Density of TaV2SbO10 (P4) as a function of biaxial strain in the (001) plane

For TaV2SbO10 (P4), the biaxial strain in the (001) plane is varied until the density is within 0.02 g/cm³ of 5.13 g/cm³. The runs use PBEsol in VASP. Results can be obtained for -1.6, -0.8, 0, +0.8 and +1.6 %, and for no setting in between or beyond.

A first run at 0 % yields 5.28 g/cm³. The last result is too high. Given that stretching a crystal usually lowers its density, the search moves to +0.8 %. This setting yields 5.21 g/cm³. The linear estimate from the last two runs is about +1.71 %. The closest setting that can be run is +1.6 %, and it gives 5.13 g/cm³. This meets the target within the tolerance. The search ends after three runs.